This section determines the biaxial strain in the (0001) plane at which SiGe9 (R3m) attains a mean nearest-neighbour distance of 2.474 Å, within 0.002 Å, using PBE calculations carried out in CP2K. Calculations are available at -1.5, -1, -0.5 and 0 % and at no other settings.

The first run, at 0 %, gives 2.479 Å.

It is known that stretching a crystal usually moves its atoms apart. Given a value that is too high, the search turns to -0.5 %, where the result is 2.471 Å. No available setting meets the target of 2.474 Å within the tolerance. It lies between the results for -0.5 % and 0 %, which are neighbours, and the nearer one is -0.5 %, giving 2.471 Å. Joining the two results by a straight line gives about -0.31 %.